### Search for a prescribed formation energy among crystals of three elements

This search identifies, among 14 crystals of three elements, a crystal whose formation energy equals -1.439 eV/atom within 0.100 eV/atom, calculating one candidate at a time (SevenNet-0+D3(BJ), SevenNet 0.13.0). Previously calculated volumes per atom of the candidates are given below.

| candidate | volume per atom (Å³) |
|---|---|
| VCu3Te4 (P-43m) | 24.05 |
| Hf3Se2S4 (Cm) | 22.16 |
| SiGeO4 (C222_1) | 14.12 |
| ZrHf2S6 (P-31m) | 21.56 |
| HfTiO4 (Cm) | 13.35 |
| Bi3SbTe6 (Pm) | 32.98 |
| In2SbAs (Pmm2) | 31.63 |
| ZnSnO2 (Imma) | 15.95 |
| ZrHfO4 (P2_1/m) | 11.24 |
| HfGeO4 (C2/m) | 12.89 |
| GaInSe2 (R3m) | 27.27 |
| LiAlBr4 (Cmmm) | 24.76 |
| MgCdCl4 (C2/m) | 23.87 |
| MgCdS2 (R3m) | 23.69 |

The choice is guided by earlier results for crystals of three elements: those with a larger volume per atom mostly have a higher formation energy.

HfTiO4 is tried first, with a formation energy of -3.313 eV/atom. To raise the result, the next candidate has a larger volume per atom: LiAlBr4 at 24.76 Å³, yielding -1.436 eV/atom. This crystal is the one sought, and the search ends.